## The minimum direct gap of crystals that contain nitrogen: finding a match to a target

The target is a minimum direct gap of 4.6 eV, within 0.2 eV, among 13 crystals that contain nitrogen. Each candidate is calculated separately with MS2 in VASP. The structures were relaxed beforehand with PBE. The candidates and their known mean atomic mass are as follows:

| candidate | structure | mean atomic mass (u) |
|---|---|---|
| Si5GeN8 | Pm | 23.22 |
| Si3Ge3N8 | Pm | 29.59 |
| Si2GeN4 | P2_1/m | 26.40 |
| HfAlN2F | P-6m2 | 50.50 |
| HfCrN2 | P-6 | 64.62 |
| ScInN2 | P3m1 | 46.95 |
| GaInN2 | Cm | 53.14 |
| Si3N4 | I-43d | 20.04 |
| Al7InN8 | P3m1 | 25.98 |
| ScInN2 | Cm | 46.95 |
| AlGa3In2N6 | Cm | 45.82 |
| HfInN2F | P-6m2 | 68.06 |
| Cs2Zn3SeN2 | P6/mmm | 71.12 |

Among crystals that contain nitrogen, a higher mean atomic mass mostly goes with lower values of minimum direct gap, according to earlier results. The search uses this. The search starts with Al7InN8: 1.5 eV. The value is too low, so Si3N4 is tried next for its lower mean atomic mass of 20.04 u. It gives 4.6 eV. This crystal is the one looked for, found after two runs.